### Which biaxial strain in the (100) plane puts the density of In4Te3S3 (Cm) where I want it

I want to find the biaxial strain in the (100) plane at which the density of In4Te3S3 (Cm) reaches 6.01 g/cm³, within 0.01 g/cm³, using MACE-MPA-0+D3(BJ) calculations in MACE. My runs have to be done at one of -3, -2, -1 and 0 %.

Starting at 0 %, I get 5.89 g/cm³.

The current value is too low, and stretching a crystal usually lowers its density. That points me to -1 %, which came out at 5.95 g/cm³.

The linear estimate from the last two runs is about -2.0 %. I used -2 %, the closest setting, and got 6.01 g/cm³.

That matches 6.01 g/cm³ within tolerance. Done.